To find a band gap of 2.33 eV, within 0.10 eV, among 11 crystals of space group R3, we evaluate the candidates one at a time with LDA in CP2K. Earlier calculations give the volume per atom of each candidate, as the table below lists.

| candidate | volume per atom (Å³) |
|---|---|
| YBiI6 | 39.847 |
| Ti2ZnCdO6 | 10.656 |
| MgCdGe2O6 | 10.292 |
| Cr2AlCuSe6 | 18.593 |
| ZrMn2PbO6 | 11.329 |
| Mg2TiSiO6 | 9.314 |
| ScAlSnPbO6 | 11.563 |
| LaAsI6 | 39.619 |
| Mg2TiSnO6 | 10.530 |
| Zr3GaMo3Sn | 17.494 |
| Mg2TiGeO6 | 9.779 |

The search draws on a trend among crystals of space group R3: in earlier results, those with a larger volume per atom mostly show a smaller band gap.

The first candidate is Cr2AlCuSe6, and its band gap is 0.00 eV. To raise the result, the next candidate is Mg2TiSiO6, whose volume per atom of 9.314 Å³ is smaller. It gives 3.50 eV. The linear estimate from the two latest results points to a volume per atom near 12.416 Å³. The closest remaining candidate is ScAlSnPbO6, at 11.563 Å³, which yields 2.24 eV. This meets the target of 2.33 eV, so this crystal is the one sought.